Which biaxial strain in the (001) plane brings the volume per atom of LaNbO4 (I4_1/a) to 14.11 Å³? We accept results within 0.05 Å³. Each run is done with Quantum ESPRESSO at the PBEsol level. Runs are only possible at -3, -1.5, 0, +1.5 and +3 %.

Starting point: 0 %. This gives 13.84 Å³. The last result is too low. The relevant physics is that stretching a crystal usually gives it more volume. +1.5 % lies on the side this suggests. Its result is 14.08 Å³. This matches 14.11 Å³ within the tolerance. No further runs are needed.